## Finding a wanted elastic constant C44 among crystals of space group P-6m2

We search 9 crystals of space group P-6m2 for one with an elastic constant C44 of 47 GPa to within 3 GPa, running PET-OMat-S calculations in UPET one candidate at a time. For each candidate, the volume per atom is known from earlier calculations and appears below.

```
candidate,volume per atom (Å³)
BaLa3P3S,33.51
Ir4SiGe,14.36
Al6CuRu,15.52
Co2NiIr,12.09
KGeAsCl2,30.63
VIr6Re,14.29
TiCo6Si3Ge3,12.33
ZrHfFe4,14.23
Cu2AgSb,18.21
```

We let earlier results for crystals of space group P-6m2 guide the choice. In those, the ones with a larger volume per atom mostly have a lower elastic constant C44. Our first calculation is for Al6CuRu, and it gives an elastic constant C44 of 33 GPa. The value falls short, so we look for a smaller volume per atom. TiCo6Si3Ge3 has 12.33 Å³ and gives 103 GPa. A linear estimate from the last two results points to a volume per atom near 14.88 Å³. Among those left, Ir4SiGe is closest with 14.36 Å³, and its result is 65 GPa. This search ends without a hit. The guiding rule, together with the three runs made, suggests a volume per atom somewhere from 14.36 Å³ to 15.52 Å³, yet every candidate left to try sits outside that range. The nearest value came from Al6CuRu, at 33 GPa.